Using UPET 0.3.1 with PET-OMat-S, a series of runs is made to locate the strain along [0001] under uniaxial stress at which the volume per atom of CaHClO (P6_3mc) matches 16.668 Å³ to within 0.010 Å³. The set of permitted settings is limited to 0, +0.8, +1.6 and +2.4 %, and any run must use one of these.

Starting at 0 % yields 16.418 Å³. The value so far is too low. Since stretching a crystal usually gives it more volume, the next setting lies on the side this indicates, and +1.6 % gives 16.593 Å³. A straight line through the last two runs reaches the target at about +2.29 %. The nearest available setting is +2.4 %, which gives 16.664 Å³. That lies within tolerance of the target of 16.668 Å³, and the search stops after three runs.

For reference, the runs are summarised below in the sequence in which they were made.

| strain (%) | volume per atom (Å³) |
|---|---|
| 0 | 16.418 |
| 1.6 | 16.593 |
| 2.4 | 16.664 |